The aim was to find the pressure for which the lattice parameter b of HfTiS4 (P2/m) equals 3.4319 Å to within 0.0030 Å. To this end, PBE+D3(BJ) calculations were run with VASP 6.6.1. Only the settings 0, 1, 2 and 4 GPa can be used for the runs.

A first calculation was made at 0 GPa, yielding 3.4919 Å. A value that is too high has been obtained up to this point. Since pressure usually shortens the lattice parameters, the setting 2 GPa is selected next, and the result is 3.4607 Å. A straight line through the last two runs reaches the target at about 3.8 GPa. The nearest available setting, 4 GPa, was used next and gave 3.4336 Å. The target of 3.4319 Å is thus met within the tolerance, and the search is ended after three runs.

The runs are summarized below in chronological order.

```
pressure (GPa)   b (Å)
0               3.4919
2               3.4607
4               3.4336
```